### Solution: tuning the density of Zr2HfV2N5 (R-3m) through the biaxial strain in the (11-20) plane

Problem: at which biaxial strain in the (11-20) plane does the density of Zr2HfV2N5 (R-3m) reach 8.157 g/cm³, within 0.020 g/cm³? I answer this with PET-MAD-S 1.6 calculations in UPET. I can only carry out calculations at 0, +1.5, +3 and +4.5 % and at no other setting.

The first run, at 0 %, gives 8.305 g/cm³. With the value too high, I use the fact that stretching a crystal usually lowers its density and pick +3 % next. This gives 8.014 g/cm³. From the last two points, a straight line gives roughly +1.5 %. The closest setting I can use is +1.5 %, and it gives 8.156 g/cm³. I am now within the tolerance of the target and stop after three runs.